We want to find the shear strain between [001] and [110] at which Al2AsP (P-4m2) has a minimum direct gap of 1.517 eV, within 0.008 eV. The runs are done with revPBE+D3, using GPAW 26.7.0. Before these calculations, the structures had been relaxed with a different method, PBE. It is worth stating the constraint explicitly: the only settings available for runs are 0, +1.5, +3 and +4.5 %.

A first run at 0 % yields 1.552 eV. With the first run at one end of the range and its value too high, there is only one direction left to search. +3 % comes next and yields 1.455 eV.

If we draw a straight line through the last two points, it meets the target near +1.1 %. We take +1.5 %, the closest setting we have, and obtain 1.515 eV. With 1.515 eV at +1.5 %, the target is met. In total we needed three runs.

It helps to have the runs side by side, so here they are in the order in which they were performed.

| strain (%) | minimum direct gap (eV) |
|---|---|
| 0 | 1.552 |
| 3 | 1.455 |
| 1.5 | 1.515 |